### Finding the biaxial strain in the (001) plane that gives ZrO2 (P2_1/c) the wanted volume per atom

For ZrO2 (P2_1/c), I'm looking for the biaxial strain in the (001) plane that gives a volume per atom of 11.62 Å³ ± 0.04 Å³, using PET-OMAD-S in UPET. The settings we could run are -3, -1.5, 0, +1.5 and +3 %. Nothing in between was computed.

First run at -1.5 %: 11.46 Å³.

The value so far is too low. Since stretching a crystal usually gives it more volume, the next run goes to 0 %, which gives 11.61 Å³. That is within the tolerance, so the search stops here.